### Selecting one of the crystals that contain sulfur by its band gap

Which of the 14 crystals that contain sulfur has a band gap within 0.040 eV of 1.948 eV? I calculated the candidates in turn with HSE06@PBE, using GPAW 26.7.0. These values refer to structures relaxed beforehand with rVV10.

For guidance, the table gives the known mean atomic mass of every candidate.

| candidate | structure | mean atomic mass (u) |
|---|---|---|
| W2MoS6 | Cm | 73 |
| Mo2TeS3 | P3m1 | 69 |
| MoS2 | R3m | 53 |
| GeBiSb3S7 | P3m1 | 73 |
| Ge4Te3S | Pm | 88 |
| SnS | Pnma | 75 |
| W3MoS8 | P-6m2 | 75 |
| Ge2Pb2TeSe2S | Pm | 110 |
| ZrPt3Se4S4 | P2/m | 93 |
| PtSO | P3m1 | 81 |
| Ge2SeS | Amm2 | 64 |
| GeS | Pnma | 52 |
| ZnSnS2 | P-6m2 | 62 |
| ZrSeS | P3m1 | 67 |

For crystals that contain sulfur, previous results indicate that the mean atomic mass and the band gap tend to move in opposite directions: where the mean atomic mass is higher, the band gap is mostly smaller. This informs the order of candidates.

Starting with ZrPt3Se4S4, the result is 0.530 eV. Since the result is below the target, I chose a crystal with a lower mean atomic mass, namely GeS (52 u), which gave 1.940 eV. The result agrees with 1.948 eV, which identifies this crystal as the one sought.